We seek, among 9 crystals of space group I-4m2, one whose volume per atom is 17.41 Å³ within 0.30 Å³, calculating the volume per atom of one candidate at a time with PBE in VASP. The table gives the known mean atomic mass of each candidate.

```json
[
  {"candidate": "Be7S", "mean atomic mass (u)": 12},
  {"candidate": "ZrAl3B3N", "mean atomic mass (u)": 27},
  {"candidate": "ZnBe2Te3", "mean atomic mass (u)": 78},
  {"candidate": "GeSn2P2", "mean atomic mass (u)": 74},
  {"candidate": "GaIn2P3", "mean atomic mass (u)": 65},
  {"candidate": "Al3BSb2", "mean atomic mass (u)": 56},
  {"candidate": "Be3S5", "mean atomic mass (u)": 23},
  {"candidate": "Zn2CdS3", "mean atomic mass (u)": 57},
  {"candidate": "Be3Se2S", "mean atomic mass (u)": 36}
]
```

Trend for crystals of space group I-4m2 from earlier results: higher mean atomic mass, mostly larger volume per atom. The candidates are chosen accordingly.

For Zn2CdS3, the first candidate, the volume per atom is 21.99 Å³. Above the target, so the choice moves to a lower mean atomic mass. ZrAl3B3N (27 u) gives 17.68 Å³. The result matches the target 17.41 Å³, so this is the crystal looked for. The search stops after two runs.